**Finding the biaxial strain in the plane normal to [001] at which SnTe (rock salt) reaches a target volume per atom**

For SnTe (rock salt), we look for the biaxial strain in the plane normal to [001] that brings the volume per atom to 28.5 Å³, allowing a deviation of 0.1 Å³, and we do so by running LDA calculations in the unnamed code. We should keep in mind that runs are possible only at -3, -2.5, -2, -1, -0.5 and 0 %.

At 0 %, the first calculation gives a value of 30.3 Å³. So far the result is too high. Physics tells us that stretching a crystal usually gives it more volume, and following that hint we move to -0.5 %, where the value comes out at 30.0 Å³. A straight line through the last two runs reaches the target at about -3.00 %. The nearest available setting is -3 %, which gives 28.5 Å³. This meets the target of 28.5 Å³ within the tolerance, which brings the search to an end.

For reference, the runs discussed above are gathered in the following table in the order in which they were made.

```
strain (%)  volume per atom (Å³)
0                           30.3
-0.5                        30.0
-3                          28.5
```